This section describes a search among 15 crystals that contain zinc for a longitudinal speed of sound of 4.78 km/s, allowing 0.10 km/s. Candidates are calculated one at a time with PBEsol in VASP. As a starting point, earlier calculations supply the volume per atom of each candidate, summarised below.

```
candidate    structure  volume per atom (Å³)
Mg2ZnCdS4           Cm                 22.21
BaZn2P2         I4/mmm                 20.63
Mg2Zn2TeS3        P3m1                 23.02
ZnGeO3             R-3                  9.94
ZnCu2GeS4        I-42m                 18.20
ZnCdTe2          P-4m2                 30.96
ZnPbS2            R-3m                 20.35
Mg2ZnCdS4         R-3m                 17.63
ZnBeS2          P6_3mc                 16.69
MgZn3O4             Cm                 11.86
Zn3Au       Cu3Au type                 14.63
Sr2ZnTeO6        Fm-3m                 12.56
ZnCd2S3          I-4m2                 22.82
Na2Zn           I4/mcm                 25.84
MgZn5Te6          P3m1                 28.79
```

We know from earlier results that, within crystals that contain zinc, a larger volume per atom usually comes with a lower longitudinal speed of sound, and we let this guide the choice.

1. We begin with Mg2ZnCdS4 (Cm), whose longitudinal speed of sound comes out at 5.21 km/s.
2. This is too high, so the next candidate should have a larger volume per atom. We take Na2Zn, with a volume per atom of 25.84 Å³, and obtain 3.61 km/s.
3. From a straight line through the two latest results, the target should be near a volume per atom of 23.19 Å³. The nearest candidate left is Mg2Zn2TeS3, at 23.02 Å³, with a result of 4.81 km/s.

The result agrees with the target within the tolerance, so the search ends with this crystal.